### Adjusting biaxial strain in the (0001) plane to reach a target density for AlNi (R-3m)

At which biaxial strain in the (0001) plane does the density of AlNi (R-3m) reach 5.54 g/cm³, within 0.01 g/cm³? I answer this with PET-OMat-S calculations in UPET 0.3.1. The workflow only runs at a fixed set of settings, so I can choose among -0.8, 0, +0.8 and +1.6 % and no other values.

I start at 0 %, which gives 5.67 g/cm³.

The value so far is too high. Since stretching a crystal usually lowers its density, I moved to +1.6 %, which gave 5.54 g/cm³. The value is within the tolerance, which completes the search in two runs.